### CdS (wurtzite): the lattice parameter a as a function of the pressure

For CdS (wurtzite), the lattice parameter a is to be brought to 4.18 Å, within 0.01 Å, by varying the pressure. Calculations with PBE in VASP 6.6.1 supply the values. No setting other than 0, 1, 2, 3 and 4 GPa is available for a run.

Starting at 0 GPa, the calculation returns 4.20 Å. So far the result is too high. It is known that pressure usually shortens the lattice parameters. The search therefore moves to 2 GPa, which gives 4.15 Å. The last two runs, joined by a straight line, meet the target near 0.8 GPa. Of the available settings, 1 GPa is closest. It gives 4.18 Å. The target was 4.18 Å. This result is within the tolerance, so no further run is needed.